This record addresses the following question: which of 14 crystals that contain potassium has a bulk modulus of 28.3 GPa, within 2.0 GPa? The bulk modulus is calculated for one candidate at a time with PET-MAD-S 1.6 in UPET. Each candidate's volume per atom has already been calculated. The values are given in the table below.

| candidate | volume per atom (Å³) |
|---|---|
| K4Se5S (Cm) | 30.800 |
| KMg2GaS4 (I-42m) | 23.390 |
| K3SI (R3) | 43.119 |
| KYPt2As2 (Pmm2) | 21.946 |
| CsKPt4Se6 (R3m) | 27.574 |
| K2Sn2CS (P3m1) | 25.374 |
| Cs3KF4 (Pm-3m) | 25.575 |
| K2AgF4 (I4/mmm) | 17.498 |
| KSc2AgS4 (P2/m) | 21.425 |
| K5PS4Cl2 (Amm2) | 30.507 |
| K2CaMgF6 (Fm-3m) | 14.659 |
| K2CaZnF6 (P4/mmm) | 15.258 |
| K5Br2Cl3 (C2/m) | 33.025 |
| CsKClF (P4/mmm) | 32.851 |

The search draws on a tendency seen in earlier results for crystals that contain potassium, where those with a larger volume per atom mostly have a lower bulk modulus.

Calculated first, K4Se5S has a bulk modulus of 16.6 GPa. Since the result is below target, Cs3KF4 is chosen for its smaller volume per atom of 25.575 Å³. It gives 25.5 GPa. The straight line through the two most recent results reaches the target at a volume per atom of about 23.931 Å³. KMg2GaS4, whose volume per atom of 23.390 Å³ is nearest, yields 42.0 GPa. A straight line through the last two results puts the target at a volume per atom of about 25.204 Å³. Of the remaining candidates, K2Sn2CS comes nearest (25.374 Å³) and gives 33.1 GPa. After four runs, the search is complete and has not found the wanted crystal. The interval from 25.374 Å³ to 25.575 Å³ is where its volume per atom is expected to lie, judging by the results so far and the search rule, yet no remaining candidate falls inside it. The value closest to the aim of 28.3 GPa was 25.5 GPa, obtained for Cs3KF4.